## Finding the strain along [001] under uniaxial stress that gives AlGaInAs3 (Cm) the wanted uniaxial stress

Here the target is a uniaxial stress of 0.44 GPa for AlGaInAs3 (Cm), within 0.04 GPa, and the quantity we vary is the strain along [001] under uniaxial stress. Calculations are done with GFN1-xTB in tblite. Keep in mind that calculations are available only at -1, -0.5, +0.5 and +1 %, so the answer has to be one of these settings.

We start at -1 % and obtain -0.41 GPa. So far the result is too low. Recall that more stretching needs more tensile stress. Following that, we try -0.5 % next and obtain -0.21 GPa. From the last two runs, a linear estimate gives roughly +1.13 %. The closest available choice is +1 %, where we find 0.42 GPa. That is close enough to the target of 0.44 GPa, and the search ends after three runs.